Search over biaxial strain in the (100) plane for a target strain normal to the plane in HfTa3C4 (C2/m)

We run VASP with r2SCAN at several values of the biaxial strain in the (100) plane until the strain normal to the plane of HfTa3C4 (C2/m) lies within 0.10 % of -0.69 %. Runs are possible only at -2, -1, +1 and +2 %, and the search therefore stays within this set.

We start at +2 % and obtain -1.25 %. The current value is too low. Since a crystal that is stretched in a plane usually gets thinner across it, the search moves to -1 %, which gives 0.64 %. A straight line through the two latest runs points to about +1.1 %. The closest available setting, +1 %, returns -0.63 %. This is close enough to the target of -0.69 %, and the protocol ends after three runs.